At which biaxial strain in the (010) plane does the density of FeNiPdPt (Pmmm) come to 13.31 g/cm³, within 0.01 g/cm³? The question is addressed by calculations with EAM, carried out in LAMMPS. Because the runs were restricted to -1.5, -0.75, 0, +0.75 and +1.5 %, intermediate settings are not considered here.

At 0 %, the initial calculation yields 13.42 g/cm³. It is known that stretching a crystal usually lowers its density. With the current value too high, the search therefore continues at +0.75 %, where the result is 13.36 g/cm³. A linear estimate based on the last two results gives about +1.37 %. At +1.5 %, the nearest available setting, the value is 13.30 g/cm³. In total three runs were needed, as this result falls within the tolerance.